The question here is at which share of Al replaced by Sn the volume per atom of Al2Cu (I4/mcm) comes to 19.0 Å³, to within 0.3 Å³. Calculations with r2SCAN in the unnamed plane-wave code are used to find it. The settings open to us are limited to 0, 25, 50, 75 and 100 %, so only these can be considered.

We start with 50 % and obtain 17.3 Å³.

Since the result is too low and one run does not show which way to move, a second run follows at 25 %. It yields 15.8 Å³.

A straight line through the last two runs reaches the target at about 78 %. The nearest setting available is 75 %, which gives 19.1 Å³.

That lies close enough to the target of 19.0 Å³, and the search is complete after three runs.

To close, the runs are set out below in the sequence in which they were done.

| share replaced (%) | volume per atom (Å³) |
|---|---|
| 50 | 17.3 |
| 25 | 15.8 |
| 75 | 19.1 |